The task is to find the pressure at which H4C9N2O (C2/m) has a minimum direct gap of 1.340 eV, to within 0.005 eV. The answer is sought through rVV10 calculations in VASP 6.6.1. Runs can be performed only at 0, 0.5, 1, 1.5 and 2 GPa.

The search begins at 0 GPa, which gives 1.450 eV.

At the extreme setting used first, the value was too high. This leaves only the settings on one side to be tried. The run at 0.5 GPa gives 1.412 eV.

A linear estimate from the last two results places the target near 1.45 GPa. The closest setting that can be used is 1.5 GPa, which yields 1.355 eV.

Since the last step helped but fell short, the setting is taken further, to 2 GPa, where the result is 1.332 eV.

No available setting meets the target. Settings 1.5 GPa and 2 GPa are adjacent and bracket 1.340 eV, yet both miss it by more than the tolerance. The nearer result, 1.332 eV, comes from 2 GPa, and a straight line between the two results crosses the target at roughly 1.83 GPa.

All runs are summarised in the table below, in chronological order.

```
pressure (GPa)  minimum direct gap (eV)
0                                 1.450
0.5                               1.412
1.5                               1.355
2                                 1.332
```